**Minimum direct gap of ZrAl2O5 (Cmcm) versus biaxial strain in the (001) plane: search for a target value**

We search for the biaxial strain in the (001) plane that brings the minimum direct gap of ZrAl2O5 (Cmcm) to 5.44 eV, within 0.01 eV, using r2SCAN calculations in VASP. Runs can be made at 0, +1, +2 and +3 % and at no other settings.

Starting at +2 %, the result is 5.38 eV. The result falls short of the target, but one run cannot show the direction. A second run, at 0 %, yields 5.48 eV. A straight line through the two latest results meets the target near +0.8 %, so +1 % is run next. It gives 5.44 eV. With the target of 5.44 eV met within tolerance, no further run is needed. The search took three runs.

All runs described above, in the order performed:

<table>
<tr><th>strain (%)</th><th>minimum direct gap (eV)</th></tr>
<tr><td>2</td><td>5.38</td></tr>
<tr><td>0</td><td>5.48</td></tr>
<tr><td>1</td><td>5.44</td></tr>
</table>